At which share of Lu replaced by In does the lattice parameter a of LuAlO3 (R3c) reach 5.2197 Å? We allow a tolerance of 0.0020 Å and find the answer with SevenNet-l3i5 calculations in SevenNet 0.13.0. Only the following settings are open to us for calculations: 0, 25, 50, 75 and 100 %. Any answer must come from one of these.

As a starting point we choose 75 %, and the calculation gives 5.2097 Å. This is too low. From one run alone we cannot tell which way to move, so a second run is made at 25 %. It gives 5.2274 Å. The last two runs define a straight line, and that line reaches the target near 47 %. The closest setting on offer is 50 %. It gives 5.2187 Å. This is within the tolerance, so we stop. In total the search needed three runs.